At what strain along [010] under uniaxial stress would the volume per atom of TaNb2N3 (Cm) reach 10.972 Å³, within 0.008 Å³? Calculations with PET-MAD-S 1.6 in UPET were used to find out. Only a fixed set of settings was available for the simulations: -0.75, 0, +0.75 and +1.5 %.

A first calculation at 0 % yielded 10.873 Å³. The value so far was too low. Since stretching a crystal usually gives it more volume, the next run used +1.5 %, which gave 10.974 Å³. With that, the target of 10.972 Å³ was met, and the search stopped.